Finding the biaxial strain in the (100) plane that gives Cu2CN2 (I4/mmm) a wanted maximum zone-centre phonon frequency without LO shift

Question: at what biaxial strain in the (100) plane is the maximum zone-centre phonon frequency without LO shift of Cu2CN2 (I4/mmm) equal to 2015 cm⁻¹, within 1 cm⁻¹? Method: r2SCAN calculations with VASP. The choice is limited to -2.25, -1.5, -0.75 and 0 %, the only settings at which runs can be made.

The first run, at 0 %, gives 1999 cm⁻¹. The first result, taken at an end of the range, was too low. That leaves settings on one side only, so we go on with -0.75 %, which yields 2004 cm⁻¹.

A linear estimate from the last two runs points to about -2.40 %, so we run at -2.25 %, the closest setting, and get 2016 cm⁻¹. That is close enough to 2015 cm⁻¹, so we stop.